I want to find which of 15 crystals that contain barium has a maximum atomic spin moment of 2.74 μB, within 0.10 μB. I calculate the maximum atomic spin moment one candidate at a time with LDA in SIESTA 5.4.2. Before these calculations I relaxed the structures with PBEsol. Earlier calculations give the following density of states near the Fermi level for the candidates:

```
candidate      structure  DOS within 0.2 eV of the Fermi level (states/eV per atom)
Ba2CoAg2Se2O2     I4/mmm                                                       0.51
Ba2CdNiC6          Fm-3m                                                       1.22
BaHfCoO4            I4mm                                                       0.38
BaCoNiAs2          I-4m2                                                       1.00
Ba2FeWO6           Fm-3m                                                       0.22
Ba2VFeO6            Pmm2                                                       0.27
BaHfFe2O6         P4/mmm                                                       0.52
Ba2TaRuO6         P4/mmm                                                       0.36
BaCaRu2O6         P4/mmm                                                       0.81
BaHfFeO4            I4mm                                                       0.32
Ba2NbFeO6         P4/mmm                                                       0.26
BaCrSb2           I4/mmm                                                       0.74
Ba2CuWO6           Fm-3m                                                       0.39
Ba2MnFeO6         P4/mmm                                                       0.39
BaTiCuH6           F-43m                                                       0.81
```

I rely on a trend seen in earlier results for crystals that contain barium: those with a higher density of states near the Fermi level mostly have a smaller maximum atomic spin moment.

My first calculation is for Ba2VFeO6. The result is 3.19 μB. To bring the value down I go to a higher density of states near the Fermi level: Ba2TaRuO6 at 0.36 states/eV per atom gives 0.58 μB. The result is too low. Next is BaHfFeO4, whose density of states near the Fermi level is lower at 0.32 states/eV per atom, and it gives 2.22 μB. I made three runs in total and stop here. The density of states near the Fermi level of the wanted crystal should lie between 0.27 states/eV per atom and 0.32 states/eV per atom, according to the results and the guiding rule, yet no candidate left to try falls between those values. The closest I came was 3.19 μB, for Ba2VFeO6.